### Screening crystals that contain sulfur for minimum direct gap

This entry seeks, among 9 crystals that contain sulfur, one with a minimum direct gap of 0.39 eV, within 0.03 eV. The minimum direct gap is calculated for one candidate at a time with LDA (VWN) in FLEUR. All structures were first relaxed with PBE.

The mean atomic mass of each candidate is already known:

```
candidate   structure  mean atomic mass (u)
Mg2SeS           P3m1                 39.91
Zn2SeS          P-4m2                 60.45
Hg2Pb2Se3S         Pm                135.57
CdZnS2          P-4m2                 60.48
Pb2SeS           Pmmn                131.36
LiCuS        P6_3/mmc                 34.18
PbS         rock salt                119.63
ZnCdSeS          Pmm2                 72.21
BiHS           P4/nmm                 80.68
```

In earlier results for crystals that contain sulfur, crystals whose mean atomic mass is higher mostly had a smaller minimum direct gap. The search follows this rule within the family.

A first calculation, for Zn2SeS, yields 1.23 eV. With the result too high, Pb2SeS is chosen for its higher mean atomic mass of 131.36 u. It returns 0.33 eV. On a straight line through the previous two results, the target falls at a mean atomic mass of about 126.63 u. Next is PbS (119.63 u), giving 0.36 eV. With this result, the crystal sought has been found, and the search stops after three runs.